# Which strain along [111] under uniaxial stress puts the band gap of SrTiO3 (cubic perovskite) where I want it

I am searching for the strain along [111] under uniaxial stress that brings the band gap of SrTiO3 (cubic perovskite) to 1.60 eV, within 0.01 eV. Each run is an LDA calculation in VASP. For this, I am restricted to runs at -4.5, -3, -1.5 and 0 %.

I started at 0 % and got 1.80 eV. My starting point was already at the end of the range, and the result there was too high. That leaves only one direction to go, so the next run was −3 %, which gave 1.68 eV. The linear estimate from the last two runs is about −5.0 %. I used −4.5 %, the closest setting, and got 1.60 eV. Close enough to 1.60 eV. Search done.